The task: among 14 sodium-doped crystals, find one with a change in volume per atom of -1.07 %, within 0.20 %. Each candidate is calculated in turn with PET-OMat-S+D3(BJ) in UPET 0.3.1. Below is the distance to the site's neighbours of each candidate, taken from earlier calculations.

```
candidate  crystal structure                      defect  mean distance to neighbours (Å)
InSe                     R3m  Na-doped, cell of 28 atoms                           2.8982
Mg2IBr3                 P3m1  Na-doped, cell of 24 atoms                           2.8342
MgSnO3                   R-3  Na-doped, cell of 40 atoms                           2.2829
LiAlO2              P4_12_12  Na-doped, cell of 32 atoms                           2.1912
GaN                 wurtzite  Na-doped, cell of 36 atoms                           2.2137
AlN                 wurtzite  Na-doped, cell of 48 atoms                           2.1734
InCdAgSe3                 Cm  Na-doped, cell of 36 atoms                           2.7393
BaCuSi2P3             P2_1/m  Na-doped, cell of 42 atoms                           3.2447
InAs             zinc blende  Na-doped, cell of 32 atoms                           2.7109
MgTe                wurtzite  Na-doped, cell of 36 atoms                           2.9287
SiC                   P6_3mc  Na-doped, cell of 32 atoms                           2.2082
KMgF3       cubic perovskite  Na-doped, cell of 35 atoms                           2.7976
LiHF2                   R-3m  Na-doped, cell of 64 atoms                           2.2180
Li7TaO6                   R3  Na-doped, cell of 28 atoms                           2.1813
```

Among sodium-doped crystals, a larger distance to the site's neighbours mostly goes with a smaller change in volume per atom. Earlier results show this. We use it to pick the next candidate.

Candidate one is Na-doped SiC. Its calculated change in volume per atom is 2.71 %.

That is too high. So a crystal with a larger distance to the site's neighbours comes next: Na-doped BaCuSi2P3, whose distance to the site's neighbours is 3.2447 Å. It gives -1.16 %.

This is within the tolerance. It is the crystal we were looking for.